Target: a band gap of 2.574 eV ± 0.010 eV for MgZnO2 (R-3m). Runs with rev-vdW-DF2 in CP2K vary the biaxial strain in the (0001) plane until the target is met. Runs are possible only at -4.5, -3, -1.5 and 0 %.

We start at 0 % and get 2.317 eV. The opening run takes an extreme setting. Its value comes out too low, so only the settings on one side stay in play. Next is -3 %, which gives 2.506 eV.

The last two runs, joined by a straight line, point to about -4.1 %. The next run, at -4.5 %, the nearest available setting, gives 2.581 eV. This meets the target of 2.574 eV within the tolerance, and the search stops.